It is asked which of 9 crystals of space group P4/mmm has a formation energy of -3.0973 eV/atom, within 0.1000 eV/atom. The formation energy is calculated with vdW-DF-cx in SIESTA 5.4.2 for one candidate at a time. Earlier calculations provide the mean nearest-neighbour distance for every candidate. These values are collected in the following table.

| candidate | mean nearest-neighbour distance (Å) |
|---|---|
| Sr2TiNbO6 | 2.127 |
| V2MnNi | 2.470 |
| Ba2HfPbO6 | 2.264 |
| SrCaTa2O6 | 2.173 |
| AlCuO2 | 1.967 |
| Al3Ni2 | 2.520 |
| CuIr | 2.639 |
| AlAgO2 | 2.016 |
| AlAuO2 | 2.019 |

The selection makes use of the observation, from earlier results for crystals of space group P4/mmm, that a larger mean nearest-neighbour distance is mostly accompanied by a higher formation energy.

1. The calculation is first performed for Ba2HfPbO6, yielding a formation energy of -2.7883 eV/atom.
2. Since the value exceeds the target, a candidate with a smaller mean nearest-neighbour distance is chosen, namely SrCaTa2O6 (2.173 Å). The calculation yields -3.0981 eV/atom.

Since this value lies within the tolerance, the crystal is identified as the one that was sought, two runs having been made in all.